This entry records a search for the share of Br replaced by I at which CsAuBr3 (I4/mmm) attains a volume per atom of 44.972 Å³ to within 0.400 Å³, using PBE in GPAW 26.7.0. For this question the available runs cover 0, 33.3, 50, 83.3 and 100 % only.

The search begins at 50 %, where the result is 41.102 Å³. The value is too low so far, and with a single data point the direction is not yet known. The second run, at 0 %, comes out at 37.172 Å³. Taking a straight line through the previous two runs, the target falls at about 99 %, and the closest setting that can be used, 100 %, produces 44.838 Å³. The target of 44.972 Å³ is met at 100 %, where the value is 44.838 Å³, after three runs in total.